This section searches 13 crystals of space group P6_3/mmc for a Young's modulus of 129.1 GPa within 4.0 GPa, calculating one candidate after another with PET-OMAD-S in UPET.

The mean nearest-neighbour distance of each candidate is known from earlier calculations and is listed below.

| candidate | mean nearest-neighbour distance (Å) |
|---|---|
| TaC | 2.1286 |
| Pd | 2.7300 |
| BaLiBi | 3.1310 |
| LiAlGa | 2.6643 |
| LiO | 1.7836 |
| GaCuO2 | 1.8791 |
| Pb2Bi | 3.2758 |
| LiNbS2 | 2.4905 |
| LiZn3 | 2.6469 |
| KZnP | 2.6991 |
| KO | 2.1233 |
| BaLiSb | 3.0768 |
| BaLiAs | 2.9096 |

Earlier results for crystals of space group P6_3/mmc show that those with a larger mean nearest-neighbour distance mostly have a lower Young's modulus. This guides the choice of the next candidate.

BaLiSb is calculated first. Its Young's modulus is 56.0 GPa.

Too low. Next: LiNbS2, with a smaller mean nearest-neighbour distance (2.4905 Å). Result: 130.9 GPa.

This crystal is the one sought, and the search ends after two runs.